Among 14 crystals that contain tin, we seek one with a mean nearest-neighbour distance of 3.0218 Å ± 0.0300 Å, computing candidates in turn with PBEsol using GPAW.

The table gives the known mean atomic mass of every candidate.

```
candidate,mean atomic mass (u)
SnPb3Se4 (Pm-3m),132
ZnAu2SnO4 (P-3m1),80
Mg2Sn3SeS4 (Imm2),61
Ge2SnS2O4 (P1),44
SnSiO4 (Pmn2_1),35
SiGe4SnN8 (R3m),39
SnO2 (C2),50
Ag3PdSn4 (P2/m),113
MgZnSn2O4 (Cmmm),49
Si11Sn (Cm),36
Hf4Ni4Ge3Sn (P-43m),107
Ti3Fe6Sn2C (P-3m1),61
Si3Ge2Sn (Imm2),58
Ti2Ga2GeSn (P4mm),71
```

Guided by earlier results, in which crystals that contain tin with a higher mean atomic mass mostly show a larger mean nearest-neighbour distance, the search proceeds accordingly.

1. For Ge2SnS2O4, the first candidate, the mean nearest-neighbour distance is 1.8905 Å.
2. Too low. A higher mean atomic mass is needed, so Ag3PdSn4 (mean atomic mass 113 u) is calculated, giving 2.7502 Å.
3. The result falls short of the target. Next is SnPb3Se4, with a higher mean atomic mass of 132 u, which yields 3.0296 Å.

With this result, the crystal matching 3.0218 Å is found.